Here we look for a biaxial strain in the (010) plane that brings the band gap of Ti3GeO8 (Cmmm) to 1.488 eV. The tolerance is 0.010 eV. The runs use optB88-vdW in VASP. The structures used here come from an earlier relaxation with PBE. The calculations can be done at -2.4, -1.2, 0, +1.2 and +2.4 %. No other settings are available.

The first try is at 0 %, and it gives 1.467 eV. That is too low. One run does not tell us which way to go, so we try a second setting, +1.2 %. It gives 1.403 eV. That step went the wrong way. So the next run is at −1.2 %, on the other side. It gives 1.523 eV. So no setting hits the target. The target, 1.488 eV, falls between the results for −1.2 % and 0 %, two neighbouring settings, but both miss by more than the tolerance. The best we have is 0 %, which gives 1.467 eV. A straight line between the two results would reach the target near −0.4 %.